**Tuning the energy above the undeformed crystal of BeTe (zinc blende) by isotropic strain**

For BeTe (zinc blende), the energy above the undeformed crystal depends on the isotropic strain. This search finds the isotropic strain that gives an energy above the undeformed crystal of 7.6 meV/atom, within 2.0 meV/atom. The calculations are done with r2SCAN in the unnamed plane-wave code. Runs are possible only at the following settings: +0.5, +1, +1.5, +2, +2.5 and +3 %.

At +1 %, the first run gives 3.6 meV/atom. The value so far is too low. Since the energy rises as the crystal is deformed further, the next setting is taken from the side this points to. That setting is +1.5 %. It gives 8.1 meV/atom. The result is close enough to the target. The search finishes after two runs.